This search looked for the strain along [1-100] under uniaxial stress that brought the volume per atom of Tc (hcp) to 14.359 Å³, within 0.009 Å³, using r2SCAN calculations in VASP. Only -1.2, 0, +1.2 and +2.4 % were available as settings for the runs.

The first calculation was done at 0 % and gave 14.227 Å³. The value so far was too low. Since stretching a crystal usually gives it more volume, the next run used +1.2 %, which gave 14.288 Å³.

A linear estimate from the last two runs put the target at about +2.6 %, so the next run was at +2.4 %, the closest setting available. It gave 14.358 Å³. The result matched the target of 14.359 Å³ within the tolerance, and no further runs were made.

The runs described above are collected in the table below, in the order in which they were performed.

```
strain (%)	volume per atom (Å³)
0	14.227
1.2	14.288
2.4	14.358
```